The biaxial strain in the (0001) plane required for a chosen density in Mn2Co3S2 (R-3m)

We want the biaxial strain in the (0001) plane at which Mn2Co3S2 (R-3m) has a density of 6.905 g/cm³, to within 0.020 g/cm³. The runs use PBEsol in Quantum ESPRESSO. The available settings are -4.5, -3, -1.5 and 0 %. There are no runs at any other setting.

First run, at 0 %: 6.696 g/cm³.
Current value: too low. The physics says that stretching a crystal usually lowers its density, so the next setting is -3 %, and it yields 6.952 g/cm³.
The target is bracketed by -3 % and 0 %. The run at -1.5 %, between them, gives 6.832 g/cm³.
Between -3 % and -1.5 % there is no further setting, and the target of 6.905 g/cm³ lies between their results. Neither is close enough. The nearest is -3 % with 6.952 g/cm³, and a straight line through the two results crosses 6.905 g/cm³ at about -2.4 %.